Which of the 12 crystals of space group Pmmm has a mean nearest-neighbour distance of 2.57 Å? A result within 0.03 Å is accepted, and the mean nearest-neighbour distance is obtained for each candidate separately from PET-OMat-S calculations in UPET 0.3.1. Values of mean atomic mass, already available for all candidates, are listed here.

\begin{tabular}{lr}
\hline
candidate & mean atomic mass (u) \\
\hline
NaLi3H4 & 5.98 \\
Al3Ni & 34.91 \\
MnFeCoPt & 91.20 \\
GaInNi4Sn2 & 82.09 \\
Zr2TiMoB8 & 34.40 \\
TiTaSi2 & 71.25 \\
MgSnS2 & 51.78 \\
Ta3Si5 & 85.41 \\
HfVSi2 & 71.40 \\
HfAlB4 & 41.45 \\
Cr3GeO8 & 29.72 \\
Na2In3Sn3 & 93.32 \\
\hline
\end{tabular}

Among crystals of space group Pmmm, a higher mean atomic mass has mostly been found to go with a larger mean nearest-neighbour distance. The choice of candidates is guided accordingly.

Cr3GeO8 is calculated first. The result is 1.92 Å. This is too low, so a crystal with a higher mean atomic mass is taken next: HfVSi2, whose mean atomic mass is 71.40 u. It gives 2.63 Å. From a linear estimate based on the last two results, the target should be met at a mean atomic mass near 67.88 u. The closest candidate left is TiTaSi2, with 71.25 u, for which 2.60 Å is obtained. The crystal sought has thus been found, after three runs.